This report tracks a search for the shear strain between [110] and [001] that brings the band gap of SiC (zinc blende) to 1.200 eV within 0.006 eV, using PBEsol in Quantum ESPRESSO. Only the settings 0, +0.75, +1.5 and +2.25 % are available for runs.

At 0 %, the first run gives 1.244 eV. Since the first run, at an extreme setting, came out too high, settings on only one side are left. Next: +0.75 %, giving 1.204 eV. The result meets the target of 1.200 eV within tolerance, and the search is complete.